Which biaxial strain in the (001) plane brings Na3ClO (Pm-3m) to the set minimum direct gap

This search looks for the biaxial strain in the (001) plane that brings the minimum direct gap of Na3ClO (Pm-3m) to 2.093 eV, within 0.005 eV, using PBEsol in CP2K. The settings open to us are limited to 0, +0.5, +1 and +1.5 %.

First run at 0 % gives 2.157 eV. Result too high at the extreme setting used first. Only one side is left to try, starting with +1 %: 2.095 eV. Target reached within the tolerance after two runs, so no further runs are needed.